Among 10 sheets that contain sulfur, one with an interlayer binding energy of 0.1801 J/m² is wanted. Results within 0.0070 J/m² count as a match. The interlayer binding energy comes from LDA calculations in GPAW, done for one candidate after another.

The next table shows one value per candidate. It is the layer spacing, taken from earlier calculations.

```
candidate,form,layer spacing (Å)
NbS2,"turned 180°, S over a hollow",5.711
GeSeS,"parallel, S over Se",6.538
TaS2,"parallel, S over Ta",5.924
Ga2SeS,"parallel, S over Se",8.461
WTeS,"parallel, S over W",6.413
In2SeS,"parallel, S over Se",8.858
HfTeS,"turned 180°, Te over Hf",6.323
HfSeS,"turned 180°, Se over S",6.445
WS2,"parallel, S over S",6.793
WSeS,"turned 180°, S over Se",6.908
```

We use a trend to guide the search. For sheets that contain sulfur, earlier results link a larger layer spacing to a lower interlayer binding energy in most cases. I started with WS2. The calculation gives 0.0752 J/m². The result falls short of the target. The next crystal needs a smaller layer spacing. NbS2 fits this with 5.711 Å. Its result is 0.3340 J/m². I drew a straight line through the last two results. It meets the target at a layer spacing of roughly 6.354 Å. HfTeS is nearest to this, with 6.323 Å, and gives 0.1693 J/m². This is too low. The next choice is TaS2, which has a smaller layer spacing of 5.924 Å. Its result is 0.2440 J/m². After four runs, no matching crystal was found. The search rule and the earlier results set the expected layer spacing between 5.924 Å and 6.323 Å. However, no untried candidate has a layer spacing in this interval. The nearest result belongs to HfTeS, with a value of 0.1693 J/m².